Setting the lattice parameter a of ZnS (zinc blende) by means of pressure

The lattice parameter a of ZnS (zinc blende) depends on the pressure. The aim is a value of 5.426 Å, within 0.010 Å. The runs use MACE-MPA-0 in MACE. Calculations are available only at 0, 2, 4 and 6 GPa.

The search starts at 0 GPa. The result is 5.448 Å. A result that is too high calls for a change of setting. The change is chosen because pressure usually shortens the lattice parameters. 4 GPa is taken next. It yields 5.358 Å.

The runs at 0 GPa and 4 GPa lie on either side of the target. A run at 2 GPa follows. Its result is 5.400 Å. The search ends without a match. The results for the adjacent settings 0 GPa and 2 GPa bracket the target of 5.426 Å. Both miss the tolerance. The nearer result is 5.448 Å, from 0 GPa. A straight line between them crosses the target at about 0.9 GPa.